A search over the biaxial strain in the (0001) plane for a target volume per atom of SiSn7 (P3m1)

The task is to find the biaxial strain in the (0001) plane that brings the volume per atom of SiSn7 (P3m1) to 32.08 Å³, within 0.06 Å³. Each run is a calculation with GFN1-xTB in tblite. The choice of setting is limited. A run can be made at -1.5, -0.75, 0, +0.75 and +1.5 % only.

The search starts at 0 %, which gives 32.59 Å³. The current value is too high. We recall that stretching a crystal usually gives it more volume. This points to −1.5 % as the next setting, and the calculation gives 32.08 Å³. The run at −1.5 % gives 32.08 Å³, which meets the target of 32.08 Å³. This required two runs.